Target density for HfSiC2 (P-4m2): search over biaxial strain in the (001) plane

The aim is to find the biaxial strain in the (001) plane at which the density of HfSiC2 (P-4m2) reaches 7.50 g/cm³, within 0.01 g/cm³. This is determined by calculations with PET-MAD-S 1.6 in UPET. Runs can be performed at -2, -1, 0, +1 and +2 %, and at no other setting.

Run 1 is made at 0 % and gives 7.45 g/cm³. It is known that stretching a crystal usually lowers its density. As the value was too low, the search moved to −2 %, and the result was 7.56 g/cm³. Linear estimation from the last two runs places the target near −0.9 %. The closest available setting, −1 %, gives 7.50 g/cm³. This lies within the tolerance of the target value, and the search ends here.